Calculations with PET-OMat-S+D3(BJ), performed in UPET, are used to find the biaxial strain in the (0001) plane at which K2PtC2 (P-3m1) has a mean nearest-neighbour distance of 2.1234 Å, allowing a deviation of 0.0020 Å. Calculations are available only at the settings -2, -1, 0, +1 and +2 %.

The first run, at 0 %, gives 2.0978 Å. It is established that stretching a crystal usually moves its atoms apart. Since the value so far is too low, the search moved to +1 %, where the calculation gave 2.1101 Å. The last two results, joined by a straight line, point to about +2.1 %. Since the nearest available setting is +2 %, the next run is made there. It gives 2.1224 Å. With 2.1224 Å at +2 %, the target of 2.1234 Å is reached, and the search is complete after three runs.